## Which of the crystals of three elements has the effective electron mass I want?

Here the task is to find, among 13 crystals of three elements, a crystal whose effective electron mass is 0.521 mₑ, with a tolerance of 0.020 mₑ. Each candidate is calculated separately with PBEsol, running VASP. The table below lists the band gap of every candidate, taken from earlier calculations.

```
candidate,structure,band gap (eV)
Zr3HfO8,P-42m,4.1
CaZn5O6,R3,1.1
Ag3BiO3,R3c,1.6
Cs2Sn2O3,R-3m,0.8
In8SeS7,Cm,0.7
AlGa3P4,R3m,1.4
Al5SbAs4,R3m,0.5
YAsO4,I4_1/amd,3.8
LaSbO4,Cmc2_1,2.3
KLaTe2,R-3m,1.5
AlInAs2,Pmc2_1,0.7
Hf3GeO8,Amm2,2.5
GaInO3,R32,1.6
```

Among crystals of three elements, a larger band gap has mostly gone with a larger effective electron mass in earlier results, so I let that steer the search.

For GaInO3, the first candidate, I find 0.177 mₑ. That is too low, so I turn to a crystal with a larger band gap: Hf3GeO8, at 2.5 eV. It gives 0.600 mₑ. A linear estimate from the last two runs gives a band gap of about 2.3 eV. The closest candidate still available is LaSbO4, at 2.3 eV, and it comes out at 0.528 mₑ. This is near enough to 0.521 mₑ, and I take this crystal as the one sought.